At which strain along [001] under uniaxial stress does PbTe (rock salt) have a volume per atom of 35.561 Å³, within 0.030 Å³? Calculations with PBE in Quantum ESPRESSO 7.5 provide the answer. The calculations can only be run at the following settings: 0, +0.5, +1 and +1.5 %.

The first run, at 0 %, gives 35.331 Å³. As stretching a crystal usually gives it more volume, and the present value is too low, the search moves towards +0.5 %. With this setting we obtain 35.487 Å³. The direction is right, but the target has not been reached. The next run, at +1.5 %, yields 35.804 Å³. With the target between the values at +0.5 % and +1.5 %, the next setting is +1 %, between the two, and the result is 35.647 Å³. The settings +0.5 % and +1 % are neighbours in the available range, and the target of 35.561 Å³ lies between their results, yet neither result falls within the tolerance. The closer of the two is +0.5 %, with 35.487 Å³. A straight line between the two results reaches the target at about +0.73 %.